The aim is to find, among 15 films with (0001) faces, a crystal whose work function is 2.93 eV within 0.08 eV. We calculate one candidate after another, using PBE in VASP.

From earlier calculations, the mean nearest-neighbour distance of each candidate is already known, and the table below lists these values.

```
candidate     crystal structure                     film  mean nearest-neighbour distance (Å)
Co5Ag2(0001)                  –  14 Å, Ag at the surface                               2.4526
Zr(0001)                 P6/mmm                   11.5 Å                               2.9918
Rh3W(0001)             P6_3/mmc                    8.8 Å                               2.5987
Al3In(0001)            P6_3/mmc                   10.3 Å                               2.9172
Ga3Ni2(0001)              P-3m1                    9.9 Å                               2.4461
Co2Rh(0001)                   –  12 Å, Rh at the surface                               2.4750
Ti(0001)                    hcp                   20.9 Å                               2.8113
Co3W(0001)             P6_3/mmc                    8.2 Å                               2.4525
Fe3Co2(0001)               R-3m                   12.3 Å                               2.3925
Mn3Ir(0001)                   –   8 Å, Mn at the surface                               2.3785
ScAu3(0001)            P6_3/mmc                    7.2 Å                               2.8913
ReTc(0001)                    –   9 Å, Re at the surface                               2.6205
Sm(0001)                    hcp                    6.1 Å                               3.6780
LiAg2(0001)               P-3m1                    6.8 Å                               2.7317
Tl(0001)                      –  14 Å, Tl at the surface                               3.4555
```

Earlier results for films with (0001) faces show that those with a larger mean nearest-neighbour distance mostly have a smaller work function, and we use this to guide the choice. Starting with ReTc(0001), we get 5.04 eV. The result is above the target, so we pick a crystal with a larger mean nearest-neighbour distance. Tl(0001), at 3.4555 Å, gives 3.49 eV. Too high, so we move to a larger mean nearest-neighbour distance and try Sm(0001) (3.6780 Å). Its result is 2.88 eV. So this is the crystal in question, and no further candidates need to be checked.